## BaSrRu2O6 (Imm2): reaching a target in-plane stress by varying the biaxial strain in the (001) plane

The question here is at which biaxial strain in the (001) plane the in-plane stress of BaSrRu2O6 (Imm2) comes to −6.5 GPa, to within 0.6 GPa. Calculations with LDA in the unnamed code are used to find it. We are restricted here to a fixed set of settings, namely -2, -1, +1 and +2 %.

Our starting point is +2 %. There the result is 5.8 GPa. The result is too high. Physics helps with the next choice here: more stretching needs more tensile stress. Following this, we move to −1 %, which gives −3.1 GPa. A straight line through the last two runs reaches the target at about −2.1 %. The nearest setting available is −2 %, which gives −6.5 GPa. This is within the tolerance, so the search ends here.